Task: among 14 crystals of three elements, identify one whose minimum direct gap is 1.1 eV to within 0.1 eV. The minimum direct gap is obtained with WC calculations in GPAW 26.7.0, one crystal at a time.

For reference, earlier calculations provide the mean nearest-neighbour distance of every candidate:

| candidate | structure | mean nearest-neighbour distance (Å) |
|---|---|---|
| CdHgS2 | P6_3mc | 2.53 |
| AlIn3P4 | P-4m2 | 2.48 |
| BAsO4 | I-4 | 1.51 |
| GaBP2 | P3m1 | 2.08 |
| Al4As3P | I-42m | 2.41 |
| Si5CN8 | F-43m | 1.73 |
| Ba3PbO4 | Amm2 | 2.52 |
| Li8PbO6 | R-3 | 1.96 |
| Cd2TeSe | P-4m2 | 2.69 |
| HfSi3C4 | Amm2 | 1.92 |
| ZrCoP | half-Heusler | 2.45 |
| ZrInAu | half-Heusler | 2.78 |
| Si2GeN4 | Imma | 1.83 |
| Pb2TeSe | P3m1 | 3.01 |

Among crystals of three elements, a larger mean nearest-neighbour distance has mostly gone with a smaller minimum direct gap in earlier results, and we use this to choose. We begin with Cd2TeSe, which gives 0.4 eV. Since the value falls short of the target, we choose a smaller mean nearest-neighbour distance: Al4As3P (2.41 Å), which gives 1.3 eV. Linearly, the target corresponds to a mean nearest-neighbour distance of about 2.47 Å. Among the remaining crystals, AlIn3P4, with 2.48 Å, is nearest. It gives 1.1 eV. That is close enough to the target, so this crystal is the answer.